Exercise: finding a target shear modulus among crystals that contain antimony

Which of 14 crystals that contain antimony has a shear modulus of 31.56 GPa, to within 0.80 GPa? The shear modulus is calculated for one candidate at a time, with PET-OMat-S+D3(BJ) in UPET. The table below lists the mean nearest-neighbour distance of every candidate, taken from earlier calculations.

| candidate | mean nearest-neighbour distance (Å) |
|---|---|
| Ga4BiSb3 (Cc) | 2.6643 |
| Ga4Sb2AsP (I-42m) | 2.4723 |
| Al2InSbP2 (Imm2) | 2.4421 |
| Al2GaSbAs2 (P3m1) | 2.4893 |
| Al2In3SbP4 (Cm) | 2.4627 |
| AlInSbAs (P3m1) | 2.6111 |
| Al3In3Sb2As3P (P31m) | 2.5107 |
| Al4SbAsP2 (Pm) | 2.4116 |
| SbAsSe3 (Pnma) | 2.5643 |
| InSb3Te4Se2 (Pm) | 2.9191 |
| BiSb3Te4Se2 (Pm) | 2.9465 |
| GaIn4Sb2P3 (Cm) | 2.5411 |
| Sb2TeSeS (C2/m) | 2.8279 |
| BiSb3Te6 (C2/m) | 3.0219 |

To guide the choice, we rely on earlier results for crystals that contain antimony: where the mean nearest-neighbour distance is larger, the shear modulus is mostly lower.

We start with BiSb3Te6. Its shear modulus is calculated to be 15.83 GPa. The value lies below the target, and the next choice is therefore AlInSbAs, with a smaller mean nearest-neighbour distance of 2.6111 Å. Its result is 25.19 GPa. Too low. A smaller mean nearest-neighbour distance should help, so Al2In3SbP4 is next, with a mean nearest-neighbour distance of 2.4627 Å. It gives 31.13 GPa. That matches the target of 31.56 GPa within the tolerance, and the search is complete after three runs.